# Finding the pressure that gives C (diamond) a target density

This search looks for the pressure at which C (diamond) reaches a density of 3.547 g/cm³, within 0.004 g/cm³. I ran the calculations with r2SCAN in VASP. I can only run calculations at the following settings: 0, 3, 6, 9 and 12 GPa.

The first run, at 0 GPa, gave 3.527 g/cm³. The value so far is too low. Since pressure raises the density, I moved to 6 GPa, which gave 3.573 g/cm³. A straight line through the last two runs reaches the target at about 2.6 GPa. The nearest available setting is 3 GPa, which gave 3.550 g/cm³. The result lies within the tolerance of the target, so no further runs are needed.

For reference, I collect every run from this section below, in the order they were carried out.

| pressure (GPa) | density (g/cm³) |
|---|---|
| 0 | 3.527 |
| 6 | 3.573 |
| 3 | 3.550 |